Which biaxial strain in the (111) plane gives Cr2CuO4 (spinel) the volume per atom we want

What biaxial strain in the (111) plane puts the volume per atom of Cr2CuO4 (spinel) at 10.97 Å³? Within 0.01 Å³ is good enough. We try settings one by one with PET-OMat-S in UPET 0.3.1. The choices are -0.75, 0, +0.75 and +1.5 %. Those are the only settings we can run.

Start with 0 %. It comes out at 10.78 Å³. So far the value is too low. We know that stretching a crystal usually gives it more volume. So the next setting is +1.5 %. It gives 10.96 Å³. This one is within the tolerance. So we are finished. It took two runs.